### Band gap across a set of crystals that contain lithium

The aim is to find, among 13 crystals that contain lithium, one with a band gap of 8.45 eV within 0.30 eV. Candidates are calculated one after the other with TPSS in Quantum ESPRESSO 7.5. All calculations start from structures relaxed with r2SCAN. The mean atomic mass of each candidate is already known and is listed below.

```
candidate  structure  mean atomic mass (u)
LiAuH2S2          Pm                 45.01
Cs2LiVS4        Fddd                 56.49
Li2Al3Ag3       Pmmm                 52.30
Li2AgP      P6_3/mmc                 38.18
LiF        CsCl type                 12.97
Li3VO4          Pnma                 16.97
LiAgPdH2        Cmcm                 44.65
Li3NbO4         Pnma                 22.22
Rb2LiVS4        Fddd                 44.63
K2LiVS4         Fddd                 33.04
Li5PS4Cl2       Amm2                 22.07
Li3BrO         Pm-3m                 23.34
LiCl       rock salt                 21.20
```

Since earlier results for crystals that contain lithium mostly pair a higher mean atomic mass with a smaller band gap, the candidates are chosen accordingly. Starting with K2LiVS4, the result is 1.72 eV. The result falls short of the target. The next candidate therefore has a lower mean atomic mass: LiF (12.97 u), which gives 8.29 eV. The crystal matches the target value 8.45 eV within the tolerance, which ends the search.